### KCl (rock salt) and the pressure needed for a target entropy at 298 K

This search asks which pressure gives KCl (rock salt) an entropy at 298 K of 33.5 J/(K·mol of atoms), to within 0.4 J/(K·mol of atoms). Each step is a PBEsol calculation in Quantum ESPRESSO. We can compute the crystal only at 0, 2, 4 and 8 GPa.

The search opens at 0 GPa with a result of 41.2 J/(K·mol of atoms). No setting lies past the first one, and that first run gives a value that is too high. The search therefore turns to the remaining side and tries 2 GPa, which produces 38.2 J/(K·mol of atoms). A straight line through the last two runs reaches the target at about 5.1 GPa. The nearest available setting is 4 GPa, and it gives 36.2 J/(K·mol of atoms). A linear estimate places the target around 6.7 GPa. We take the nearest setting, 8 GPa, and obtain 33.7 J/(K·mol of atoms). This result lies close enough to the target of 33.5 J/(K·mol of atoms), and the search ends after four runs.